**Locating a chosen effective electron mass among crystals that contain bismuth**

This section searches 11 crystals that contain bismuth for a crystal with an effective electron mass of 0.8 mₑ, to within 0.1 mₑ. Each candidate in turn is calculated in VASP 6.6.1 with PBEsol. Each candidate has a band gap known from earlier calculations. These values appear in the following table.

<table>
<tr><th>candidate</th><th>structure</th><th>band gap (eV)</th></tr>
<tr><td>BaYbMg4Bi4</td><td>C2/m</td><td>0.345</td></tr>
<tr><td>NbBiH2O6</td><td>R-3</td><td>1.000</td></tr>
<tr><td>Na6BiSbO8</td><td>P2</td><td>1.341</td></tr>
<tr><td>KBi4IO6</td><td>P6/mmm</td><td>1.962</td></tr>
<tr><td>AgBiTeSe</td><td>R3m</td><td>0.514</td></tr>
<tr><td>AlBiO3</td><td>cubic perovskite</td><td>1.527</td></tr>
<tr><td>Sc2GaBiN4</td><td>C2/m</td><td>1.115</td></tr>
<tr><td>KZr2BiO6</td><td>P4/mmm</td><td>2.038</td></tr>
<tr><td>NbBiO4</td><td>Pmn2_1</td><td>2.123</td></tr>
<tr><td>VBi2AsO8</td><td>I-4</td><td>2.275</td></tr>
<tr><td>NaBiSe2</td><td>R-3m</td><td>1.040</td></tr>
</table>

Earlier results for crystals that contain bismuth show that those with a larger band gap mostly have a larger effective electron mass. This trend guides the choice of candidates. We begin with VBi2AsO8, which gives 2.2 mₑ. Being too high, the value points to a smaller band gap. Accordingly, NbBiH2O6 (1.000 eV) is calculated next, giving 0.8 mₑ. That matches the target of 0.8 mₑ within the tolerance, so this is the crystal that was looked for.